At what share of Hf replaced by Zr does the lattice parameter b of Hf4CN3 (R-3m) come to 3.202 Å, give or take 0.002 Å? This search answers the question with PET-OMAD-S calculations run in UPET. Runs are available at 0, 37.5, 62.5, 87.5 and 100 % and at no other settings.

At 37.5 %, the starting point, the calculation yields 3.215 Å. The result is too high, but a single run says nothing about which way to go. A second run at 62.5 % gives 3.226 Å. The linear estimate from the last two runs is about 8 %. The nearest setting we can use is 0 %, and it gives 3.203 Å. With this result inside the tolerance, we stop after three runs.